### Searching among crystals of three elements for a crystal with a chosen effective hole mass

This search looks among 12 crystals of three elements for an effective hole mass of 1.26 mₑ within 0.04 mₑ. Each candidate is calculated in turn with PBE in SIESTA. These results rest on structures relaxed earlier with PBEsol.

Listed here is band gap for the candidates, as found in earlier calculations.

```
candidate         band gap (eV)
Si3SnO8 (C2/m)            3.213
Sc2Zn3O6 (R3m)            2.242
Mg3AsP (Cmme)             0.512
Al5B3N8 (Cm)              4.267
MgCd4S5 (I-4m2)           1.653
Al2AsP (Cc)               1.449
ZnCd7Te8 (P3m1)           0.952
Si8SnC3 (Cm)              0.414
Si3GeO8 (C2/m)            3.744
SiCO4 (C222_1)            6.488
CsYO2 (P6_3/mmc)          2.866
LiScS2 (P-6m2)            0.949
```

The choice of candidates draws on earlier results for crystals of three elements, in which those with a larger band gap mostly show a larger effective hole mass.

1. Starting with CsYO2, the calculation gives 1.06 mₑ.
2. Too low. Next is Si3GeO8, whose band gap of 3.744 eV is larger, with a result of 1.25 mₑ.

At 1.25 mₑ, Si3GeO8 lies within the tolerance, so the search ends after two runs.